The aim was to find the biaxial strain in the (100) plane at which Sr3CdFe2O6 (C2/m) attained a strain normal to the plane of 0.668 % within 0.100 %. Calculations were performed with PW91 in SIESTA. Only the settings -1.6, -0.8, +0.8 and +1.6 % were available for the calculations.

The first run, at -1.6 %, gave 1.355 %. The result was too high, so the next setting was taken on the side indicated by the relation that a crystal that is stretched in a plane usually gets thinner across it. -0.8 % was then calculated, giving 0.630 %. With this value within the tolerance, the search ended. Interpolating between the runs gave about -0.842 % as the setting for exactly 0.668 %.